For CsGa7 (R-3m), the strain along [1-100] under uniaxial stress is varied until the density is within 0.005 g/cm³ of 5.648 g/cm³. The runs use PBEsol in GPAW. No runs can be made at settings other than -4.5, -3, -1.5 and 0 %.

The initial run is at 0 %. It gives 5.609 g/cm³. The last result is too low. Given that stretching a crystal usually lowers its density, the search moves to -3 %. This setting yields 5.691 g/cm³.

A linear estimate based on the last two runs gives roughly -1.4 %. The next run uses -1.5 %, nearest to that, and yields 5.651 g/cm³. With this result the target of 5.648 g/cm³ is met within the tolerance, after three runs in total.